This entry seeks the share of Ga replaced by In at which GaP (zinc blende) has an effective electron mass of 0.110 mₑ. A deviation of 0.010 mₑ is accepted. The runs use PBEsol in SIESTA. Runs are available only at the following settings: 0, 25, 50, 75 and 100 %.

Starting at 0 % gives a value of 0.300 mₑ. The first setting tried was the outermost one available. The value it produced was too high. Only one direction is left open. The next run uses 50 % and returns 0.080 mₑ. The target lies between the results at 0 % and 50 %. The next run is at 25 %, between the two. It gives 0.115 mₑ. This is close enough to the target. No further runs are needed. Interpolation between the runs puts exactly 0.110 mₑ at about 28.6 %.

The following table records each run described above, from first to last.

| share replaced (%) | electron mass (mₑ) |
|---|---|
| 0 | 0.300 |
| 50 | 0.080 |
| 25 | 0.115 |